## Searching crystals that contain tellurium for a target elastic constant C12

The task: find one of 11 crystals that contain tellurium whose elastic constant C12 is 161 GPa, within 3 GPa. We calculate candidates one by one with SevenNet-0 in SevenNet. Earlier calculations give the volume per atom of each candidate. The table lists them.

```
candidate    structure  volume per atom (Å³)
Cd8Te4SeS3        P3m1                 31.60
BaTiTe3       P6_3/mmc                 32.08
Hg4TeSe3          P3m1                 32.37
Ti4TeO3          P-6m2                 12.51
BeTe          wurtzite                 22.80
Al2TeC             R3m                 19.28
ZnSn2Te3         P-3m1                 29.63
Mg2Cd2TeSe3       P3m1                 30.15
ZnPb2Te3         P-3m1                 31.22
RhTe         NiAs type                 20.51
Zr6TiTe2         P-62m                 22.40
```

The choice follows a trend from earlier results for crystals that contain tellurium: a larger volume per atom mostly comes with a lower elastic constant C12.

1. The first candidate is ZnSn2Te3. Its elastic constant C12 comes out as 50 GPa.
2. Too low. Ti4TeO3 has a smaller volume per atom, 12.51 Å³. Its result is 160 GPa.

This is within the tolerance of the target, and the search stops after two runs.